## Choice of pressure for a target minimum direct gap in GaBN2 (P-6m2)

For GaBN2 (P-6m2) I look for the pressure that brings the minimum direct gap to 1.803 eV within 0.005 eV. The runs are rev-vdW-DF2 calculations done in VASP. Only the settings 0, 1, 2, 3 and 4 GPa are open to calculation.

At 0 GPa the result is 1.813 eV. I began at an extreme setting, and the value came out too high. That leaves the settings on a single side, and of these I take 2 GPa next. The result is 1.705 eV. With the target enclosed by the runs at 0 GPa and 2 GPa, I take 1 GPa from the interval between them and obtain 1.800 eV. The result falls inside the tolerance, and I stop the search at this point.